The pressure at which the lattice parameter c of Ti2SnPb3O9 (P4/mmm) reaches 11.895 Å, within 0.010 Å, is sought by calculations with MACE-MPA-0 in MACE 0.3.16. Runs are possible only at the following settings: 0, 3, 6 and 12 GPa.

The first run, at 0 GPa, gives 12.025 Å. Because pressure usually shortens the lattice parameters, and the value so far is too high, the search was moved to 3 GPa. A value of 11.955 Å was found.

A linear estimate from the last two runs places the target at about 5.6 GPa. The run is made at 6 GPa, the nearest available setting, and gives 11.891 Å. The target of 11.895 Å is thereby met within the tolerance. No further runs are needed.